Screening crystals that contain lutetium for a target maximum zone-centre phonon frequency without LO shift

Among 12 crystals that contain lutetium, the search is for one with a maximum zone-centre phonon frequency without LO shift of 442.11 cm⁻¹ within 20.00 cm⁻¹, using r2SCAN calculations in VASP, one candidate at a time.

The table below lists the volume per atom for each candidate, taken from earlier calculations.

| candidate | structure | volume per atom (Å³) |
|---|---|---|
| KLuS2 | R-3m | 24.755 |
| LuAlAu | half-Heusler | 22.619 |
| LuBi | rock salt | 29.878 |
| LuAgO2 | R-3m | 15.695 |
| LuAl2 | cubic Laves | 19.067 |
| LuInCu2 | Heusler | 17.177 |
| LuTaO4 | R-3m | 11.020 |
| LuTe | rock salt | 27.156 |
| LuS | rock salt | 19.396 |
| LuSe | rock salt | 21.872 |
| LuB2 | P6/mmm | 11.198 |
| LuN | rock salt | 13.400 |

Among crystals that contain lutetium, a larger volume per atom has mostly gone with a lower maximum zone-centre phonon frequency without LO shift in earlier results. The choice of candidates follows this trend.

First in line is LuTe, whose maximum zone-centre phonon frequency without LO shift is 144.84 cm⁻¹. The value lies below the target, so the search turns to a smaller volume per atom and takes LuAl2, at 19.067 Å³. This gives 430.18 cm⁻¹. That value lies close enough to 442.11 cm⁻¹, and this crystal ends the search after two runs.